The question addressed here is the share of B replaced by Ga needed for the maximum zone-centre vibration frequency of BP (zinc blende) to reach 583.46 cm⁻¹ within 20.00 cm⁻¹. It is answered by PBEsol calculations run in VASP. Calculations are available only at 0, 25, 50, 75 and 100 %.

At 50 %, the starting point, the value is 675.28 cm⁻¹. The value exceeds the target, but one run alone does not reveal the direction to go. A second run at 100 % gives 358.93 cm⁻¹. A linear estimate from the last two runs places the target near 65 %. The closest setting that can be used is 75 %, and it yields 588.44 cm⁻¹. This result, 588.44 cm⁻¹ at 75 %, meets the target of 583.46 cm⁻¹, so the search ends after three runs.

All runs described in this section are collected in the following table, in the order in which they were performed.

```
share replaced (%)	max. vibration at Γ (cm⁻¹)
50	675.28
100	358.93
75	588.44
```